## Search over pressure for a specified density of CO2 (R-3c)

We require the pressure that brings the density of CO2 (R-3c) to 1.849 g/cm³ (tolerance 0.020 g/cm³). Runs were made with VASP at the HSE06+D3 level. The settings that can be calculated are 0, 1, 2, 3 and 4 GPa. Values in between cannot be run.

A first calculation at 0 GPa yields 1.605 g/cm³. The value so far is too low. Since pressure raises the density, the next setting is 1 GPa, on the side this indicates. It gives 1.779 g/cm³.

Moving the right way, but not far enough: the search continued to 2 GPa, giving 1.894 g/cm³. No available setting is acceptable. The results for 1 GPa and 2 GPa, adjacent in the range, lie either side of the target of 1.849 g/cm³ but both outside tolerance. 2 GPa gives the nearer value, 1.894 g/cm³, and linear interpolation suggests about 1.6 GPa.

The table below lists each run in turn, from first to last.

```
pressure (GPa)  density (g/cm³)
0                         1.605
1                         1.779
2                         1.894
```